The aim here is to find the strain along [100] under uniaxial stress for which In4B4Sb5As3 (Pmm2) has a volume per atom of 23.969 Å³, to within 0.020 Å³. Calculations were carried out with VASP at the r2SCAN level. Runs are available at -1.5, -0.75, 0, +0.75 and +1.5 % and at no other settings.

The first run, at 0 %, gives 23.824 Å³. The value obtained so far is too low. Since stretching a crystal usually gives it more volume, the next run was made at +1.5 %, which gives 23.981 Å³. This lies within the tolerance, and the search ends here. An interpolation of the results places the exact target of 23.969 Å³ at about +1.385 %.